At which share of Pb replaced by Ba does the lattice parameter a of PbF2 (fluorite) reach 5.950 Å, within 0.010 Å? Runs with PBEsol in VASP answer this. The choice is limited to 0, 25, 50 and 100 %, since calculations are possible at these settings and at no others.

At 0 %, the first calculation gives 5.893 Å. Since the first run already used an end setting and fell short, the remaining candidates all lie on one side of it. Of these, 25 % was tried next and gave 5.952 Å. Since the result is within the tolerance, the search ends. Interpolating between the runs places exactly 5.950 Å near 24.2 %.